The goal is a minimum direct gap of 2.062 eV, within 0.030 eV. We test 11 crystals of three elements one by one, using r2SCAN+rVV10 in VASP. Structural relaxation was done separately, with rev-vdW-DF2. Below, each candidate appears with its known mean atomic mass.

| candidate | structure | mean atomic mass (u) |
|---|---|---|
| WMo3O8 | P-6m2 | 50 |
| MgAl2H8 | P-3m1 | 8 |
| WMo3Se8 | Imm2 | 92 |
| WMo3Te8 | Pmm2 | 124 |
| ZnSnO2 | P4mm | 54 |
| Ge3SnI8 | P-6m2 | 113 |
| In2IBr | Amm2 | 109 |
| MgZnO2 | P4mm | 30 |
| ZnSnO2 | Imma | 54 |
| ZnPbO2 | P4mm | 76 |
| Mg3GeO4 | C2/m | 26 |

Earlier results for crystals of three elements show that a higher mean atomic mass mostly goes with a smaller minimum direct gap. This guides the choice.

1. For ZnSnO2 (Imma), the first candidate, the minimum direct gap is 2.112 eV.
2. Since the value is too high, we try ZnPbO2. Its mean atomic mass of 76 u is higher. The result is 2.077 eV.

The tolerance is met. The search is complete after two runs.